Finding the strain along [0001] under uniaxial stress that sets the mean nearest-neighbour distance of SnC (P6_3mc)

We look for the strain along [0001] under uniaxial stress at which SnC (P6_3mc) has a mean nearest-neighbour distance of 2.201 Å, within 0.001 Å. The runs use PBE in GPAW. We can only run the calculations at -1.2, 0, +1.2 and +2.4 %.

We start at 0 %. The result is 2.197 Å. The value so far is too low. Since stretching a crystal usually moves its atoms apart, the next setting is +1.2 %. It gives 2.201 Å. This is within the tolerance, so the search ends.